**Search for a target maximum zone-centre phonon frequency without LO shift among crystals of space group I4/mmm**

To find which of 11 crystals of space group I4/mmm has a maximum zone-centre phonon frequency without LO shift of 653.0 cm⁻¹ within 10.0 cm⁻¹, candidates are calculated singly with PBEsol in the unnamed code.

The mean atomic mass is already known for each candidate:

| candidate | mean atomic mass (u) |
|---|---|
| NiCu2Ru | 71.7 |
| Ta2CuRh | 132.1 |
| Pt2Si | 139.4 |
| V2Pb3O7 | 69.6 |
| Ta2Mo3 | 129.9 |
| Ta2Ru | 154.3 |
| Cu5BrCl4 | 53.9 |
| Ti4CN3 | 30.7 |
| Al4Co2CuRu | 48.8 |
| Ge2SnTe3 | 107.8 |
| SrCaSb | 83.2 |

Earlier data on crystals of space group I4/mmm show that the maximum zone-centre phonon frequency without LO shift is mostly lower where the mean atomic mass is higher. This holds for crystals of space group I4/mmm and directs the search. A first calculation for Ge2SnTe3 yields 116.5 cm⁻¹. With the value too low, the next candidate is Ti4CN3, with a lower mean atomic mass (30.7 u). It yields 652.6 cm⁻¹. The crystal matches the target of 653.0 cm⁻¹. The search ends after two runs.